A target density among crystals that contain sulfur

Which of 12 crystals that contain sulfur has a density of 4.3 g/cm³, within 0.2 g/cm³? The density is calculated with optB86b-vdW in VASP 6.6.1 for one candidate at a time. For every candidate the mean atomic mass is already known, as listed below.

| candidate | mean atomic mass (u) |
|---|---|
| ZrSeS (P3m1) | 67.4 |
| SnS2 (P6_3mc) | 60.9 |
| TiS2 (rutile) | 37.3 |
| Sb2S3 (P-3m1) | 67.9 |
| PtSeS (P3m1) | 102.0 |
| TaW2MoS8 (Pmm2) | 75.1 |
| BeS (NiAs type) | 20.5 |
| ZrTiS6 (Pm) | 41.4 |
| ScPb2PS6 (Fm-3m) | 68.3 |
| Zr2SN (P4/mmm) | 57.1 |
| Sn2Se3S (P3m1) | 84.4 |
| ReMoSe2S2 (P-6m2) | 84.0 |

Since earlier results for crystals that contain sulfur show a higher mean atomic mass mostly going with a higher density, the candidates are chosen accordingly.

For ZrSeS, the first candidate, the result is 4.6 g/cm³. With the result above the target, SnS2 is chosen for its lower mean atomic mass of 60.9 u. It gives 4.4 g/cm³. The crystal thus meets the target within the tolerance, and the search ended.